We calculate the maximum atomic spin moment of 9 crystals that contain arsenic one after the other with PBEsol in Quantum ESPRESSO, until a value lies within 0.090 μB of 2.256 μB. Crystal structures were taken from earlier PBE relaxations.

Earlier calculations already provide the density of states near the Fermi level for each candidate. These values are:

| candidate | structure | DOS within 0.2 eV of the Fermi level (states/eV per atom) |
|---|---|---|
| MnAs | NiAs type | 0.676 |
| Mn3AsC | Pm-3m | 0.908 |
| Mn2SbAsO6 | R3m | 0.149 |
| SrCr2As2 | I4/mmm | 0.693 |
| KFe2As2 | I4/mmm | 0.864 |
| Cr2AsP | P-6m2 | 0.674 |
| Y2AlCo2As | P4mm | 0.893 |
| MnCoSb2As2 | Pm | 0.459 |
| La2AlCo2As | P4mm | 0.671 |

Earlier results for crystals that contain arsenic show that those with a higher density of states near the Fermi level mostly have a smaller maximum atomic spin moment. This guides the choice of candidates.

1. For Mn3AsC, the first candidate, the maximum atomic spin moment comes out at 0.937 μB.
2. Since the value is below the target, the next candidate has a lower density of states near the Fermi level: La2AlCo2As at 0.671 states/eV per atom, giving 0.584 μB.
3. The result for La2AlCo2As moved away from the target, against the rule of thumb, so the density of states near the Fermi level is not all that counts. The search continues. To bring the value up, Mn2SbAsO6 is chosen for its lower density of states near the Fermi level of 0.149 states/eV per atom. It yields 3.271 μB.
4. Too high. Next is MnCoSb2As2, whose density of states near the Fermi level is higher at 0.459 states/eV per atom. Result: 2.214 μB.

With this result the crystal in question is found, after four runs.